Target volume per atom of KSbSe2 (P2/c): search over biaxial strain in the (100) plane

Calculations with PBE in VASP were used to determine the biaxial strain in the (100) plane at which the volume per atom of KSbSe2 (P2/c) reaches 33.4 Å³, within 0.1 Å³. No settings other than -4.5, -3, -1.5 and 0 % were considered in the calculations.

First, a run at 0 % is performed, giving 34.6 Å³.

The next run used −1.5 %, which gave 34.0 Å³. This setting was chosen on the side indicated by physics, since stretching a crystal usually gives it more volume and the preceding value was too high.

A straight line through the last two runs reaches the target at about −3.0 %. The nearest available setting is −3 %, which gives 33.4 Å³.

The target 33.4 Å³ is thereby reached within the tolerance, and no further runs were made.